Searching crystals of four elements for a given electron–phonon coupling constant

Among 11 crystals of four elements, we look for one with an electron–phonon coupling constant of 0.128 ± 0.020. Candidates are calculated one by one with r2SCAN in the unnamed code.

Known Drude plasma energies of the candidates, from earlier calculations:

| candidate | structure | Drude plasma energy (eV) |
|---|---|---|
| TaNbVN3 | P-6 | 2.70 |
| WMoSiC | P3m1 | 3.93 |
| TiTaRuW | F-43m | 5.30 |
| TiNbSi3Ge | C2 | 4.23 |
| WMoSi2Ge2 | Amm2 | 2.34 |
| TiVMoC2 | R3m | 4.24 |
| VW2CN2 | Amm2 | 4.34 |
| TiTaNbC3 | Imm2 | 6.42 |
| TiNbCN | R3m | 6.52 |
| TaAlCoPt | P4mm | 4.59 |
| NbVCO | P3m1 | 3.26 |

For crystals of four elements, a higher Drude plasma energy has mostly gone with a larger electron–phonon coupling constant in earlier results, and the choice follows this. The search starts with TiNbCN, which gives 0.734. To lower the result, the next crystal has a lower Drude plasma energy: WMoSi2Ge2, 2.34 eV, giving 0.120. This matches the target of 0.128, so this crystal is the one sought. The search ends after two runs.